The question to be answered is which of 10 crystals of space group Amm2 has a maximum zone-centre phonon frequency without LO shift of 418 cm⁻¹, within 10 cm⁻¹. The maximum zone-centre phonon frequency without LO shift is calculated for one candidate at a time with PBEsol in the unnamed code. The following values of the volume per atom are available from earlier calculations.

```
candidate    volume per atom (Å³)
RuWO5                        12.8
BaCaTi2O6                    12.1
NbW2CN2                      10.4
Ti2TaPd3Ge3                  15.3
TaW2CN2                      10.3
Al2Ga2SbP3                   22.3
VW2CN2                        9.6
Si7Sn                        21.6
Al3InN4                      11.6
B4Sb3As                      16.7
```

Earlier results for crystals of space group Amm2 show a tendency for a larger volume per atom to go with a lower maximum zone-centre phonon frequency without LO shift, and this tendency guides the search.

B4Sb3As is calculated first. The result is 664 cm⁻¹.

This is too high, so a crystal with a larger volume per atom is taken next: Al2Ga2SbP3, whose volume per atom is 22.3 Å³. It gives 413 cm⁻¹.

This crystal is therefore the one sought, and the search is ended.